We seek the biaxial strain in the (001) plane that brings the mean nearest-neighbour distance of CoCu3Pt3 (Imm2) to 2.4932 Å. The tolerance is 0.0004 Å. Calculations use SevenNet-l3i5 in SevenNet 0.13.0. Calculations are available only at 0, +0.75, +1.5 and +2.25 %.

At 0 %, the result is 2.5017 Å. The search began at an end of the available settings. That result exceeds the target. The next candidate is +1.5 %, on the only side left. It yields 2.4984 Å. This moves toward the target but falls short. At +2.25 %, further on, the result is 2.4932 Å. The result lies within the tolerance. The search ends after three runs.